Calculations with PBE in CP2K were used to determine the strain along [1-100] under uniaxial stress at which Pb2SeS (R-3m) attains a mean nearest-neighbour distance of 3.041 Å, within 0.001 Å. Within this study, runs can be made at -1.5, -1, -0.5 and 0 % and at no other setting.

The first run, at −0.5 %, gives 3.046 Å. At this stage the result was too high. It is known that stretching a crystal usually moves its atoms apart, so −1 % was chosen next, giving 3.041 Å. The result agrees with the target of 3.041 Å within the tolerance, so the search stopped here.